Using HSE06@PBE in GPAW, we go through 14 films that contain magnesium one at a time, looking for an ionisation energy of 6.8 eV within 0.1 eV. The crystal structures had been relaxed beforehand, using PBE. The table lists the band gap of each candidate, as known from earlier calculations.

```
candidate          crystal structure                     film  band gap (eV)
CsMgCl3(11-20)              P6_3/mmc                    7.5 Å          6.017
MgZnF4(100)                  P-42_1m                    7.1 Å          6.934
Mg4ZnS5(100)                    C2/m                   15.9 Å          2.335
MgHfN2(110)                    I-42d                    8.6 Å          2.372
KMgAs(100)                    P4/nmm                   11.4 Å          1.419
MgCdS2(001)                        –  10 Å, Cd at the surface          1.159
MgSn2O3(010)                  P2_1/m                    8.0 Å          2.358
MgO(10-10)                  wurtzite                   11.5 Å          4.384
MgHg2SeS2(11-20)                P3m1                    4.3 Å          3.114
MgZn3O4(010)                      Cm                    4.9 Å          3.564
MgZnCdTe3(11-20)                P3m1                    9.1 Å          2.474
MgTe(110)                zinc blende                    9.2 Å          3.302
Mg6Te2SeS3(10-10)               P31m                   12.8 Å          3.333
MgCdSe2(11-20)                  P3m1                    6.5 Å          2.984
```

For films that contain magnesium, earlier results suggest a simple rule: a larger band gap mostly means a higher ionisation energy. We follow it here.

Our first calculation, for Mg6Te2SeS3(10-10), gives 6.5 eV. The value is too low. Going to a larger band gap, the next candidate is MgO(10-10) at 4.384 eV, giving 6.8 eV. This is the crystal we were looking for, found after two runs.